For In3Ni2 (P-3m1), the biaxial strain in the (11-20) plane is varied until the mean nearest-neighbour distance reaches 2.6296 Å, within 0.0020 Å. Each value comes from PBEsol in SIESTA. The calculations can be run at -1, 0, +1 and +2 % and at no other settings.

The first run, at −1 %, gives 2.5992 Å. The value so far is too low. Since stretching a crystal usually moves its atoms apart, the next setting is +1 %, which gives 2.6286 Å. This is within the tolerance, so the search ends.